Screening of crystals of two elements for a specified effective electron mass

Among 13 crystals of two elements, a crystal with an effective electron mass of 0.24 mₑ, within 0.01 mₑ, was sought by calculating the effective electron mass of one candidate after another with WC in ABINIT 10.8.3.

Earlier calculations give the band gap for each candidate, as shown below.

| candidate | band gap (eV) |
|---|---|
| RbBr (rock salt) | 4.26 |
| LiCl (rock salt) | 6.29 |
| CdF2 (fluorite) | 2.94 |
| SnO2 (Fd-3m) | 1.47 |
| GeO2 (Fd-3m) | 2.83 |
| TlCl (rock salt) | 2.11 |
| NaBr (rock salt) | 4.04 |
| SiO2 (P3_121) | 5.81 |
| Rb2Se (antifluorite) | 1.86 |
| KBr (rock salt) | 4.36 |
| BeSe (zinc blende) | 2.46 |
| NaCl (rock salt) | 4.98 |
| ZnS (zinc blende) | 2.05 |

For crystals of two elements, earlier calculations indicate that the effective electron mass is mostly larger where the band gap is larger. The search made use of this. The initial candidate, TlCl, has a calculated effective electron mass of 0.32 mₑ. The result lies above the target, and the search moves to a smaller band gap. For SnO2 (1.47 eV) the calculation yields 0.24 mₑ. Its result meets the target of 0.24 mₑ within the tolerance, which identifies it as the crystal sought.